I search for the strain along [1-100] under uniaxial stress that brings the uniaxial stress of BaTiO3 (P6_3/mmc) to −2.583 GPa ± 0.500 GPa, calculating with PET-MAD-S 1.6 in UPET. Available settings: -2, -1, +1 and +2 %. Calculations at other settings are not possible.

Starting at +2 %, I get 4.370 GPa. My current result is too high, and more stretching needs more tensile stress. I therefore chose −1 % and obtained −2.342 GPa. It matches the target of −2.583 GPa within the tolerance. Search complete.